We determine, with PET-OMat-S in UPET, the pressure at which LaS (rock salt) attains a change in volume per atom of −2.01 % to within 0.20 %. Calculations are available only at 1.5, 3, 4.5 and 6 GPa.

Starting at 4.5 GPa gives −5.11 %. This is too low, and one run does not show the direction, so a second run follows at 1.5 GPa. It gives −1.92 %. With this result within tolerance, the search for −2.01 % ends.